## Tuning the mean nearest-neighbour distance of SiGeSn3 (R3m) through the biaxial strain in the (0001) plane

The question for SiGeSn3 (R3m) is this: at which biaxial strain in the (0001) plane does its mean nearest-neighbour distance come to 2.632 Å, within 0.001 Å? Calculations with PET-OMat-S in UPET will tell us. The calculations, however, can be carried out only at -3, -2, -1 and 0 %, so any answer has to come from among these settings.

The search opens with a run at -3 %, which gives 2.605 Å. To correct a value that is too low, we use the fact that stretching a crystal usually moves its atoms apart. It points to -2 % as the next setting, for which we find 2.615 Å. A straight line through the last two runs reaches the target at about -0.3 %. The nearest available setting is 0 %, which gives 2.632 Å. This meets the target of 2.632 Å within the tolerance, which brings the search to an end.